The strain along [100] under uniaxial stress at which Hg6Si2O7 (C2/m) attains a given minimum direct gap

A search was made for the strain along [100] under uniaxial stress at which the minimum direct gap of Hg6Si2O7 (C2/m) equals 2.42 eV to within 0.01 eV, using HSE06@PBE as implemented in GPAW. The crystal structures used in these calculations had previously been relaxed with PBE+D3(BJ). Only the settings -1.6, -0.8, 0, +0.8 and +1.6 % can be examined, as the runs are restricted to these values.

The search begins at −0.8 %, where the value is 2.56 eV. Since the value exceeds the target and one run gives no indication of direction, the next calculation is placed at −1.6 %, yielding 2.65 eV. From the last two runs, a linear estimate puts the target at roughly +0.44 %. The closest setting that can be used is +0.8 %, where the value is 2.49 eV. A straight line through the last two results reaches the target at about +1.85 %. The nearest available setting is +1.6 %, which gives 2.42 eV. This lies within the tolerance, and the search ended there.